## Finding the strain along [001] under uniaxial stress that gives WMoO6 (Cmm2) a target volume per atom

Which strain along [001] under uniaxial stress brings the volume per atom of WMoO6 (Cmm2) to 14.028 Å³, within 0.002 Å³? The answer is sought with r2SCAN in VASP. Calculations are available only at the following settings: -3, -1.5, 0, +1.5 and +3 %.

The first run, at 0 %, gives 14.078 Å³. So far the result is too high. It is known that stretching a crystal usually gives it more volume. The search therefore continues with -1.5 % and obtains 14.032 Å³.

Moving further in the same direction, to -3 %, gives 14.027 Å³. The result is close enough to the target of 14.028 Å³, and the search stops here.

All runs from this section are collected in the following table in the order they were carried out.

```
strain (%),volume per atom (Å³)
0,14.078
-1.5,14.032
-3,14.027
```